Target: c-axis product of resistivity and mean free path of Be (hcp) equal to 25.321 ×10⁻¹⁶ Ω m², tolerance 0.020 ×10⁻¹⁶ Ω m². Variable: pressure. Method: PBEsol. Program: VASP 6.6.1. Runs are available only at the following settings: 0, 2.5, 5 and 10 GPa.

Starting at 0 GPa, the result is 25.633 ×10⁻¹⁶ Ω m². Run 1 was made at an extreme setting, and its result was too high. The search therefore continues on one side only, with 5 GPa. Result: 25.333 ×10⁻¹⁶ Ω m². The search is terminated: the tolerance is satisfied after two runs.